### Identifying a crystal with a target maximum gap near the Fermi level among germanium-doped crystals

We sought, among 12 germanium-doped crystals, a crystal with a maximum gap near the Fermi level of 0.7 eV to within 0.1 eV. Candidates were calculated one after another with r2SCAN using GPAW 26.7.0. Earlier calculations provide the distance to the site's neighbours for all candidates, as summarised below.

```
candidate   crystal structure                      defect  mean distance to neighbours (Å)
Si3SnO8                  Cmmm  Ge-doped, cell of 24 atoms                           1.8869
CdP2                   I4_122  Ge-doped, cell of 24 atoms                           2.3631
Al2AsP                    R3m  Ge-doped, cell of 28 atoms                           2.4437
AlAs                 wurtzite  Ge-doped, cell of 36 atoms                           2.5293
Al3As2P                 I-4m2  Ge-doped, cell of 30 atoms                           2.4888
Ga2Te5                   I4/m  Ge-doped, cell of 28 atoms                           2.7420
AlGa3SbAs3                 Pm  Ge-doped, cell of 32 atoms                           2.5434
OsAs2                    Pnnm  Ge-doped, cell of 24 atoms                           2.5087
AlInAsP                   R3m  Ge-doped, cell of 28 atoms                           2.5306
AlIn2SbP2               I-4m2  Ge-doped, cell of 30 atoms                           2.5584
Al4As3P                  Amm2  Ge-doped, cell of 32 atoms                           2.4744
SnSe2O6                  Pa-3  Ge-doped, cell of 36 atoms                           1.8933
```

The choice of candidates was guided by earlier results for germanium-doped crystals, in which a larger distance to the site's neighbours mostly goes with a smaller maximum gap near the Fermi level.

1. We began with Ge-doped SnSe2O6, for which the maximum gap near the Fermi level is 3.8 eV.
2. To lower the result, we selected a crystal with a larger distance to the site's neighbours: Ge-doped AlIn2SbP2, at 2.5584 Å. Its calculation yields 0.5 eV.
3. A straight line through the two most recent results meets the target at a distance to the site's neighbours near 2.5181 Å. The nearest remaining candidate, Ge-doped OsAs2 with 2.5087 Å, gives 0.7 eV.

As this value matches the target within the tolerance, the search ends with this crystal, after three runs in total.